For ZnCdTe2 (Pmn2_1), the task is to locate the biaxial strain in the (001) plane that gives a mean nearest-neighbour distance of 2.674 Å, with a tolerance of 0.001 Å. The runs are done with PBE+D3 in SIESTA. We cannot choose the setting freely, because runs are possible only at -1, 0, +1 and +2 %.

A first calculation at 0 % yields 2.684 Å.

As stretching a crystal usually moves its atoms apart, and the present value is too high, the search moves towards −1 %. With this setting we obtain 2.674 Å. Since this lies within the tolerance, no further runs are needed. In total the search took two runs.